Which of the films that contain sulfur meets a target electron affinity

Calculations with PBE in VASP search 9 films that contain sulfur for an electron affinity of 1.99 eV, within 0.10 eV, one candidate at a time. The table below collects the mean nearest-neighbour distance of every candidate, taken from earlier calculations.

```
candidate,crystal structure,film,mean nearest-neighbour distance (Å)
Cd3TeSeS(010),Cm,4.4 Å,2.565
CaMgS2(001),–,"10 Å, Ca at the surface",2.614
BaS(001),rock salt,9.6 Å,3.157
Mg4CdS5(11-20),R3m,6.1 Å,2.412
HfSnS4(110),I4_1/a,6.6 Å,2.454
Zn6Se5S(010),Cm,18.1 Å,2.415
PbS(110),rock salt,10.6 Å,2.874
Rh2S3(0001),–,"8 Å, Rh at the surface",2.285
K2S(111),antifluorite,8.6 Å,3.228
```

Earlier results indicate that, within films that contain sulfur, the electron affinity is mostly smaller where the mean nearest-neighbour distance is larger. This trend guides the selection. The search starts with Mg4CdS5(11-20), whose electron affinity comes out at 3.37 eV. Too high, so we pick a crystal with a larger mean nearest-neighbour distance. The choice is CaMgS2(001), at 2.614 Å, which gives 1.96 eV. This crystal fits the target of 1.99 eV, and the search concludes after two runs in total.